# The biaxial strain in the (001) plane that gives Al2SbAs (P-4m2) a chosen mean nearest-neighbour distance

This entry finds the biaxial strain in the (001) plane at which the mean nearest-neighbour distance of Al2SbAs (P-4m2) reaches 2.5258 Å, within 0.0020 Å. Calculations with PBEsol in VASP supply each value. Only the settings -2, -1, 0, +1 and +2 % are available for this search.

A first run at 0 % returns 2.5344 Å. So far the result is too high, and stretching a crystal usually moves its atoms apart. The next run therefore uses -1 % and yields 2.5254 Å. This lies within the tolerance, so the search stops here.